Which strain along [0001] under uniaxial stress gives AlGaIn2O6 (R3) a volume per atom of 11.097 Å³? The tolerance is 0.010 Å³. Runs with SevenNet-l3i5 in SevenNet 0.13.0 settle this. Only the settings -1, 0, +1 and +2 % are available for runs.

At 0 % the result is 11.030 Å³.

It is known that stretching a crystal usually gives it more volume. The value reached so far is too low. The next run therefore uses +2 %. Its result is 11.170 Å³.

A straight line through the last two runs reaches the target at about +1.0 %. The nearest available setting is +1 %. It gives 11.100 Å³.

This lies within the tolerance, and the search ends.